For SnPbO2 (Cmc2_1), the question was at which pressure its effective hole mass would equal 1.12 mₑ, within 0.01 mₑ. It was answered with r2SCAN+rVV10 calculations run in the unnamed plane-wave code. Only 0, 1.5, 3 and 4.5 GPa were available as settings for the runs.

At 0 GPa, the first result was 1.03 mₑ.
Starting from an extreme setting gave a value that was too low. With every remaining setting on one side, 1.5 GPa was tried next, and the result was 1.08 mₑ.
From the last two runs, a linear estimate placed the target near 2.7 GPa. The closest setting that could be used was 3 GPa, where the value was 1.12 mₑ.
The result matched the target of 1.12 mₑ within the tolerance, and no further runs were made.